**Determination of the share of Se replaced by S at which CrGe2Se3 (Immm) attains a specified lattice parameter c**

At which share of Se replaced by S does the lattice parameter c of CrGe2Se3 (Immm) come to 11.66 Å, to within 0.03 Å? This is answered here by PET-OMat-S calculations using UPET. Runs are limited to the following settings: 0, 33.3, 66.7 and 100 %.

The initial run is carried out at 100 % and gives 11.24 Å. The first run was made at an extreme of the available settings, and the value obtained was too low. Only the settings on one side therefore remain, and 66.7 % is taken next. It gives 11.40 Å. A linear estimate from the last two results places the target near 13 %. The closest setting available is 0 %, which yields 11.75 Å. The target lies between the results at 0 % and 66.7 %, so 33.3 % is tried next. It gives 11.61 Å. No available setting gives a result within the tolerance. The target of 11.66 Å lies between the results for 0 % and 33.3 %, which are neighbouring settings, but neither result is close enough. The closest is obtained at 33.3 %, with 11.61 Å. A straight line between the two results reaches the target at about 21 %.

The following table lists every run mentioned in the preceding text, in the sequence in which the runs were made.

| share replaced (%) | c (Å) |
|---|---|
| 100 | 11.24 |
| 66.7 | 11.40 |
| 0 | 11.75 |
| 33.3 | 11.61 |